This entry records a search among 9 crystals that contain antimony for one with a volume per atom of 28.71 Å³, within 0.60 Å³. Candidates are calculated one after another with MACE-MPA-0+D3(BJ), using MACE. The table below gives the known mean atomic mass of every candidate.

| candidate | mean atomic mass (u) |
|---|---|
| NbSbO4 (Pmn2_1) | 46 |
| InSb3Te5Se (Cm) | 120 |
| ZnSnSbP (I2_12_12_1) | 84 |
| AlGa2InSbP3 (Pm) | 62 |
| AgSbH4O4 (P2/m) | 30 |
| Sb3AsTe5Se (Cm) | 116 |
| BiSbS3 (R3m) | 85 |
| NbSbO4 (Pnna) | 46 |
| In5SbAs2P2 (Imm2) | 91 |

For crystals that contain antimony, previous results suggest that the volume per atom is mostly larger when the mean atomic mass is higher, and the candidates are chosen with this in mind.

The search starts with InSb3Te5Se, which gives 30.87 Å³.

The value is above the target. The next candidate has a lower mean atomic mass: Sb3AsTe5Se, at 116 u, which gives 29.33 Å³.

The result exceeds the target, so a crystal with a lower mean atomic mass is needed. In5SbAs2P2, with 91 u, gives 28.56 Å³.

This is the crystal being sought, so the search ends here.